This report follows a search among 8 crystals of space group P-4m2 that contain phosphorus. The target is a mean nearest-neighbour distance of 2.59 Å within 0.02 Å, and we calculate each candidate with rSCAN in VASP.

Each candidate comes with a known mean atomic mass, listed below.

| candidate | mean atomic mass (u) |
|---|---|
| B2PN | 16.65 |
| In2AsP | 83.88 |
| GaBP2 | 35.62 |
| CdPbP2 | 95.39 |
| AlBP2 | 24.93 |
| CdSnP2 | 73.27 |
| GaInP2 | 61.62 |
| InBP2 | 46.89 |

Earlier results for crystals of space group P-4m2 that contain phosphorus show that those with a higher mean atomic mass mostly have a larger mean nearest-neighbour distance, and this guides the choice. The first candidate is GaInP2, and its mean nearest-neighbour distance comes out at 2.42 Å. We are below the target and move to a higher mean atomic mass: In2AsP, at 83.88 u, yields 2.59 Å. This crystal meets the criterion, and the search closes.